## On the uniaxial strain along z required for a chosen shortest interatomic distance in ZnCu (CsCl type)

Using the unnamed code at the PBEsol level, we search for the uniaxial strain along z at which ZnCu (CsCl type) attains a shortest interatomic distance of 2.515 Å, to within 0.002 Å. No settings other than -3, -2, -1, -0.5, 0, +0.5, +1, +1.5, +2.5 and +3 % were included in the calculations.

The first calculation, at 0 %, gives 2.519 Å.

The result to date is too high. It is established that stretching a crystal usually moves its atoms apart, so the search continues with −1 %, for which a value of 2.510 Å is obtained.

A linear estimate based on the last two runs places the target near −0.44 %. The closest setting available is −0.5 %, which yields 2.515 Å.

The target is reproduced within the tolerance, and the search terminates at this point.